Calculations with PBE in Quantum ESPRESSO are used to find the biaxial strain in the (001) plane at which the volume per atom of Cu2HgSiSe4 (I-4) matches 22.942 Å³, with a tolerance of 0.020 Å³. Runs were possible at -2.4, -1.6, -0.8 and 0 % only, and the discussion below is confined to these settings.

As a starting point, the calculation at 0 % gives 23.350 Å³. At -0.8 %, the calculation gives 23.242 Å³. This setting was selected because the preceding value was too high and because stretching a crystal usually gives it more volume. A straight line through the last two results reaches the target at about -3.02 %. The nearest available setting is -2.4 %, which gives 22.930 Å³. With this result, the target of 22.942 Å³ is met within the tolerance, and the search concludes after three runs.